Screening crystals of space group P3m1 for a given maximum zone-centre phonon frequency without LO shift

Which of 13 crystals of space group P3m1 has a maximum zone-centre phonon frequency without LO shift of 311 cm⁻¹, within 10 cm⁻¹? We answer this by calculating the maximum zone-centre phonon frequency without LO shift of one candidate after another with MACE-MPA-0 in MACE 0.3.16. Earlier calculations give the mean nearest-neighbour distance for every candidate, as listed in the following table.

```
candidate      mean nearest-neighbour distance (Å)
Al3NiCu                                     2.4399
LaGdSO2                                     2.4703
TaCrCo                                      2.5633
HfNbWC3                                     2.2275
ZnHgSeO                                     2.2478
FeCuSe2                                     2.3870
Zn5CdSeS5                                   2.3827
HfTa2NbAl2Co6                               2.5053
VAlC2                                       1.9336
MnFe2NiGe2                                  2.4314
Zr3Al2MoN2                                  2.3842
MgZn5TeS5                                   2.3985
Zr2NbSiC4                                   2.0548
```

Among crystals of space group P3m1, a larger mean nearest-neighbour distance mostly goes with a lower maximum zone-centre phonon frequency without LO shift, according to earlier results. The search uses this trend.

The calculation begins with ZnHgSeO and yields 338 cm⁻¹.

Being above the target, the result calls for a larger mean nearest-neighbour distance. The next candidate, Zn5CdSeS5 at 2.3827 Å, gives 313 cm⁻¹.

With a result matching 311 cm⁻¹, this crystal is the one sought, identified after two runs.